This search looks for the biaxial strain in the (001) plane that brings the density of states near the Fermi level of Ti2Ta5Ru7 (P4/mmm) to 0.82 states/eV per atom. A deviation of up to 0.01 states/eV per atom is accepted. All runs use PBEsol in VASP. Calculations could be carried out at -0.75, 0, +0.75 and +1.5 % and at no other settings.

The first run, at +0.75 %, gives 0.86 states/eV per atom. This is too high. One run does not show which direction to go, so a second run is made at -0.75 %. It gives 0.79 states/eV per atom.

The last two runs suggest, on a straight line, a setting of about -0.11 %. The closest available choice is 0 %, which gives 0.82 states/eV per atom. The tolerance is met, and the search stops after three runs.